Target maximum gap near the Fermi level for Al5GaAs2P4 (Cm) and the share of P replaced by C that gets there

The question is at what share of P replaced by C the maximum gap near the Fermi level of Al5GaAs2P4 (Cm) reaches 1.67 eV, to within 0.04 eV. It is answered by calculations with r2SCAN in VASP. Only 0, 8.33, 12.5 and 25 % are on offer as run settings.

We begin at 8.33 %, which gives 1.80 eV. That is too high, and one run does not show which way to go, so a second run is made at 25 %. It gives 1.14 eV. On a straight line through the last two results, the target would lie at about 11.6 %. The nearest setting to hand is 12.5 %. It gives 1.69 eV. Inside the tolerance, so no further runs are needed. Three runs in all.

The runs above are tabulated here in the sequence they were done.

| share replaced (%) | max. gap near the Fermi level (eV) |
|---|---|
| 8.33 | 1.80 |
| 25 | 1.14 |
| 12.5 | 1.69 |